**Which of the crystals of four elements has the wanted band gap**

I looked for a band gap of 2.296 eV, within 0.200 eV, among 13 crystals of four elements. Each candidate was calculated in turn, using PBEsol in CP2K.

These are the mean nearest-neighbour distances from earlier calculations, one per candidate.

```
candidate	mean nearest-neighbour distance (Å)
Sr2ZrHfO6 (I4/m)	2.175
Zr2HfGeO8 (I-4)	1.947
Cs4NbGaCl12 (R-3m)	2.602
Ni2Pt2Si3Ge (Pm)	2.338
CaZnCdSb2 (P3m1)	2.883
Ti6AlSnC2 (Fm-3m)	2.265
LiAlCd2Se4 (I-42m)	2.494
ScZnInC2 (P-4m2)	2.248
Sr4SnPbO8 (C2/m)	2.200
TaVCN (P31m)	2.129
PdSnTe2S2 (P2/m)	2.614
LaZr2CuO6 (P4/mmm)	2.201
NaLiTa2O6 (Cmmm)	2.060
```

I chose by mean nearest-neighbour distance. In earlier results for crystals of four elements, crystals with a larger mean nearest-neighbour distance mostly have a smaller band gap.

The first candidate was Sr4SnPbO8. Its band gap came out at 1.744 eV. The value was too low, so the next candidate needed a smaller mean nearest-neighbour distance. TaVCN has 2.129 Å. Its result was 0.000 eV. The rule of thumb failed for TaVCN. Its result moved away from the target, so mean nearest-neighbour distance doesn't decide everything. The search went on. We are below the target and go to a smaller mean nearest-neighbour distance: the calculation for Zr2HfGeO8, with a mean nearest-neighbour distance of 1.947 Å, yields 4.112 eV. A straight line through the last two results puts the target at a mean nearest-neighbour distance of about 2.027 Å. Of those left, NaLiTa2O6 comes nearest, at 2.060 Å. It gave 2.338 eV. This one fits, so I stopped here.